Calculations with PBE in VASP 6.6.1 determine the biaxial strain in the (001) plane that brings the band gap of ZrSi2O6 (C222) to 4.933 eV within 0.010 eV. Of all settings, only 0, +1.5, +3 and +4.5 % can be used for runs.

The first run, at +1.5 %, gives 5.012 eV. The result is too high, but a single run does not give the direction. At 0 %: 5.047 eV. A straight line through the last two results points to about +4.9 %. The nearest setting, +4.5 %, gives 4.770 eV. The target lies between the results at +1.5 % and +4.5 %, so next +3 %: 4.926 eV. The search is complete after four runs, as this result lies within tolerance.